Here we search for the biaxial strain in the (010) plane that gives ZnBeTeSe (Pmm2) a band gap of 2.448 eV, within 0.020 eV. Each run is a calculation with evGW@r2SCAN in VASP. The crystal structures themselves come from an earlier relaxation with r2SCAN, a separate method. The available settings are -3, -2, -1 and 0 %, and runs can only be done at these values.

The calculation at 0 % comes first and gives 2.882 eV.

Here is what we know so far: the first run used the end of the range, and its value is too high. The remaining settings all lie on one side of it. Trying -2 % next, we get 2.623 eV.

With a straight line through the two latest results, we expect the target near -3.4 %. The nearest setting we have is -3 %, and there we get 2.434 eV.

That is close enough to the target of 2.448 eV, so the search stops here after three runs.